## Setting the mean nearest-neighbour distance of LaB6 (Pm-3m) through the choice of strain along [001] under uniaxial stress

Using Quantum ESPRESSO with PBEsol, we change the strain along [001] under uniaxial stress for LaB6 (Pm-3m) until its mean nearest-neighbour distance lies within 0.0008 Å of 1.8530 Å. No setting other than -1.5, -0.75, 0, +0.75 and +1.5 % can be run.

The first run, at 0 %, gives 1.8475 Å. So far the result is too low, and stretching a crystal usually moves its atoms apart. The search therefore moves to +1.5 % and obtains 1.8556 Å. The linear estimate from the last two runs is about +1.02 %, so the next run is at +0.75 %, the closest available setting: 1.8515 Å. Neither +0.75 % nor +1.5 %, two neighbouring settings, gives a result within the tolerance, although 1.8530 Å lies between their results. +0.75 % comes closest with 1.8515 Å. The interpolated setting is about +1.02 %.